The question is which share of Ca replaced by Sr brings the density of Ca3NbO4 (Pm-3m) to 5.57 g/cm³, within 0.08 g/cm³. Calculations with PBEsol in the unnamed plane-wave code answer it. The set of possible settings is limited to 0, 16.7, 50, 83.3 and 100 %.

At 16.7 %, the first result is 4.89 g/cm³. This undershoots the target. A second setting, 0 %, tests the direction. The result is 4.65 g/cm³.

The linear estimate from the last two runs is about 64 %. The closest setting on offer is 50 %. The result is 5.32 g/cm³. A straight line through the last two results points to roughly 69 %. The next run uses 83.3 %, the nearest setting. It yields 5.73 g/cm³. The search finds no suitable setting. 50 % and 83.3 % are adjacent, and 5.57 g/cm³ lies between their results. Both miss the tolerance. The best of the two is 83.3 %, at 5.73 g/cm³. A linear estimate places the target at about 70 %.